# Finding a crystal with the wanted formation energy among crystals of space group C2

The question is which of 15 crystals of space group C2 has a formation energy of -2.4081 eV/atom, within 0.1000 eV/atom. I calculated candidates one at a time using r2SCAN in VASP.

The mean nearest-neighbour distance of each candidate is already known from earlier calculations, and I list it in the table below.

| candidate | mean nearest-neighbour distance (Å) |
|---|---|
| Ga2Cu2TeS3 | 2.3378 |
| V4Pd5Pt3 | 2.6608 |
| MgGe3O7 | 1.7783 |
| Si4Se7S | 2.2521 |
| Zn2SnPbSb2As2 | 2.5778 |
| Li7Mn4CoO12 | 1.9495 |
| W2Mo4Si3 | 2.4157 |
| Al2Ag2SO3 | 1.9859 |
| SiO2 | 1.6135 |
| SiGeO4 | 1.6683 |
| In2Cu2TeS3 | 2.3935 |
| Cu4SiSn3P8 | 2.3077 |
| K2TaNbO6 | 2.1012 |
| Si3SnO8 | 1.6440 |
| Al2Ga3InSb4As2 | 2.7168 |

I chose the next candidate using a trend from earlier results for crystals of space group C2: where the mean nearest-neighbour distance is larger, the formation energy is mostly higher as well.

For Si4Se7S, the first one I calculated, the formation energy is -0.5338 eV/atom.

To bring the value down I chose SiGeO4, with a smaller mean nearest-neighbour distance (1.6683 Å). It gives -2.4061 eV/atom.

This crystal is the match, and the search is finished after two runs.